Tuning the mean nearest-neighbour distance of Ca4Sb2O (I4/mmm) by share of Sb replaced by Bi

The aim is to find the share of Sb replaced by Bi at which Ca4Sb2O (I4/mmm) has a mean nearest-neighbour distance of 2.720 Å, to within 0.002 Å. Calculations were carried out with SevenNet-0 in SevenNet. Runs can be carried out at 0, 25, 50, 75 and 100 % and at no other settings.

A first calculation at 0 % gives a value of 2.696 Å. With the first run at the outermost setting and its value too low, only settings on the opposite side are left to consider. The next run, at 25 %, gives 2.704 Å.

A straight line through the last two runs reaches the target at about 75 %. The nearest available setting, 75 %, gives 2.720 Å. This value meets the target within the tolerance, and the search is therefore complete.